This search identifies, among 8 crystals that contain silicon, a crystal whose minimum direct gap equals 5.217 eV within 0.200 eV, calculating one candidate at a time (optB88-vdW, CP2K). The underlying crystal structures were obtained by relaxation with PBE. For guidance, the mean atomic mass of each candidate is listed:

\begin{tabular}{lrr}
\hline
candidate & structure & mean atomic mass (u) \\
\hline
Si2Ge & Cm & 42.93 \\
SiO2 & P6\_222 & 20.03 \\
SiGeO4 & P2\_1 & 27.45 \\
Zr3Si3N8 & Imm2 & 33.57 \\
HfSi4C5 & P3m1 & 35.09 \\
ZnAg2SiSe4 & I-4 & 78.14 \\
TiSiC2 & P6\_3mc & 24.99 \\
SiC & wurtzite & 20.05 \\
\hline
\end{tabular}

The choice is guided by earlier results for crystals that contain silicon: those with a higher mean atomic mass mostly have a smaller minimum direct gap. First, HfSi4C5 is calculated: 1.216 eV. The result falls short of the target. Next is SiO2, with a lower mean atomic mass of 20.03 u, which yields 6.382 eV. Linear estimation suggests a mean atomic mass of about 23.43 u. Among those left, TiSiC2 (24.99 u) is closest, with a result of 1.241 eV. The linear estimate is a mean atomic mass of about 21.15 u. SiC, whose mean atomic mass is 20.05 u, comes nearest and gives 4.123 eV. The search ends without a match. The results so far and the guiding rule place the wanted mean atomic mass between 20.03 u and 20.05 u, but no untried candidate falls in this interval. The closest result is that of SiC, at 4.123 eV.